I want the strain along [001] under uniaxial stress at which the volume per atom of AlN (rock salt) reaches 8.22 Å³, within 0.01 Å³. I calculate it with HSE06 in VASP. I can only run the calculation at -1.5, -0.75, 0, +0.75 and +1.5 %.

Starting point -0.75 %. Result: 8.16 Å³.

So far the result is too low. I know that stretching a crystal usually gives it more volume. That points to +0.75 %, and there I got 8.21 Å³.

That is within the tolerance, so I stop here.